Here we search for the pressure that gives Mn3Co3SbAsP (P-6) a mean nearest-neighbour distance of 2.3436 Å, to within 0.0020 Å. The calculations are done with PET-OMat-S, using UPET 0.3.1. We cannot choose any setting we like here. The only ones we can run are 0, 2.5, 5 and 7.5 GPa.

As a starting point we choose 2.5 GPa, and the calculation gives 2.3314 Å. Let us use what we know from physics. The current value is too low, and pressure usually brings the atoms closer together. That points us toward 0 GPa, and the calculation gives 2.3426 Å. This is within the tolerance, so we stop. In total the search needed two runs.